**Finding the share of Sb replaced by As that sets the lattice parameter a of Li3Sb (I4/mmm)**

The target is a lattice parameter a of 4.59 Å for Li3Sb (I4/mmm), with a tolerance of 0.01 Å. The share of Sb replaced by As is varied, and each setting is calculated with PBEsol in the unnamed plane-wave code. Only the values 0, 33.3, 66.7 and 100 % can be sampled in the calculations.

We start at 66.7 %. The result is 4.40 Å.

Too low so far. To find the direction, a second run is made at 0 %, giving 4.59 Å. This result lies close enough to the target of 4.59 Å. The search stops after two runs.